Aim: find the biaxial strain in the (001) plane at which Ba3SrSi8 (Cmmm) has an in-plane stress of −0.476 GPa, within 0.090 GPa, using PET-OMAD-S in UPET. Settings are limited to -1.6, -0.8, +0.8 and +1.6 %.

The first run, at +1.6 %, gives 1.370 GPa. The value so far is too high. Since more stretching needs more tensile stress, the next run uses +0.8 %, which gives 0.739 GPa. From the last two runs, a straight line points to about −0.74 %. Running at the nearest setting, −0.8 %, gives −0.304 GPa. Moving further in the same direction, to −1.6 %, gives −0.526 GPa. That is close enough to the target of −0.476 GPa, and the search stops after four runs. An interpolation between runs gives about −1.420 % for exactly −0.476 GPa.

Below are all runs from this page, in the order they were made.

| strain (%) | in-plane stress (GPa) |
|---|---|
| 1.6 | 1.370 |
| 0.8 | 0.739 |
| −0.8 | −0.304 |
| −1.6 | −0.526 |